**Screening crystals of space group C2 by minimum direct gap**

Which of 11 crystals of space group C2 has a minimum direct gap of 0.9 eV, within 0.1 eV? The minimum direct gap is calculated with HSE06 in VASP, one candidate at a time. Previous calculations supply the formation energy for all candidates. They are collected in the following table.

| candidate | formation energy (eV/atom) |
|---|---|
| Li2Ga2TeS3 | −1.0195 |
| Li2Ga2TeSe3 | −0.9667 |
| In2CuAgTe2Se2 | −0.4829 |
| Ga2Ag2TeSe3 | −0.5298 |
| Ga2Cu2TeS3 | −0.6087 |
| ZnCu2GeSe2S2 | −0.5272 |
| In2Cu2TeS3 | −0.5475 |
| Li2Ga2TeO3 | −1.6709 |
| Sc2In2P3F3 | −1.8333 |
| MgCu2GeSe2S2 | −0.6730 |
| AlGa3Ag4Se8 | −0.6317 |

For crystals of space group C2, earlier results link formation energy and minimum direct gap: where the formation energy is higher, the minimum direct gap is mostly smaller. This trend guides the choice.

We start with Ga2Cu2TeS3 and obtain 1.8 eV. The value exceeds the target. A crystal with a higher formation energy is next, In2CuAgTe2Se2 with −0.4829 eV/atom, and it gives 0.8 eV. The match is within the tolerance, so the search over crystals is complete.